# Finding a target formation energy in crystals of space group R3

This search covers 10 crystals of space group R3. The target is a formation energy of -0.441 eV/atom, within 0.070 eV/atom, and each candidate gets its own PBE run in VASP.

Earlier calculations provide the following values of volume per atom for the candidates.

```
candidate    volume per atom (Å³)
CrAl3O6                      9.06
GaIn2BiS6                   23.08
Ag2WSnS6                    21.23
Ni3TeO6                     10.66
Al2Ga5BiO12                 10.51
Ti2Ni2N3F3                  11.48
TiFe2BiO6                   11.80
Li2TaOsO6                   10.59
In6SbAs4P                   30.12
Al4Ni3Pt                    13.07
```

For crystals of space group R3, those with a larger volume per atom mostly have a higher formation energy. We use this to choose the next candidate. The search begins with In6SbAs4P. The result is -0.201 eV/atom. Since the result is too high, the next candidate has a smaller volume per atom: GaIn2BiS6, at 23.08 Å³, giving -0.432 eV/atom. That is the crystal we were after. The search ends.